At which biaxial strain in the (001) plane does the mean nearest-neighbour distance of InSb (zinc blende) reach 2.852 Å, within 0.002 Å? r2SCAN calculations in VASP answer this. Calculations are available only at the following settings: -1.5, 0, +1.5 and +3 %.

The run at +3 % comes first and gives 2.867 Å.
The value so far is too high. Since stretching a crystal usually moves its atoms apart, the next run uses +1.5 %, which gives 2.853 Å.
This is within the tolerance, which ends the search after two runs.